I looked for one of 12 gallium-doped crystals with a substitution energy of 4.53 eV within 0.20 eV, calculating the candidates one by one with PBE in Quantum ESPRESSO. Here are the distances to the site's neighbours of the candidates, as known from previous calculations:

\begin{tabular}{lrrr}
\hline
candidate & crystal structure & defect & mean distance to neighbours (Å) \\
\hline
Pt & fcc & Ga-doped, cell of 27 atoms & 2.77 \\
ZnCd3Te3Se & R3m & Ga-doped, cell of 32 atoms & 2.76 \\
ZnHgTeS & Pmm2 & Ga-doped, cell of 32 atoms & 2.53 \\
MgZnF4 & Cmmm & Ga-doped, −2\% biaxial strain in the (001) plane, cell of 24 atoms & 2.11 \\
SiGeN2O & Cm & Ga-doped, cell of 30 atoms & 1.89 \\
Co2SiO4 & spinel & Ga-doped, cell of 28 atoms & 1.88 \\
CdPtF6 & R-3 & Ga-doped, cell of 32 atoms & 1.98 \\
SiO2 & I-42d & Ga-doped, +1\% biaxial strain in the (001) plane, cell of 24 atoms & 1.83 \\
Si3N4 & P6\_3/m & Ga-doped, cell of 28 atoms & 1.89 \\
ZrHfSi2O8 & I-4 & Ga-doped, cell of 24 atoms & 1.86 \\
CdAl2O4 & spinel & Ga-doped, cell of 56 atoms & 1.92 \\
NiO & R-3m & Ga-doped, cell of 28 atoms & 2.03 \\
\hline
\end{tabular}

I chose candidates with one trend in mind: in earlier results for gallium-doped crystals, those with a larger distance to the site's neighbours tend to have a lower substitution energy.

I started with Ga-doped CdAl2O4, which came out at -0.36 eV.

Since the result is below the target, I picked Ga-doped ZrHfSi2O8, whose distance to the site's neighbours is smaller, at 1.86 Å. It came out at 4.65 eV.

So this is the crystal in question, and the search ended after two runs.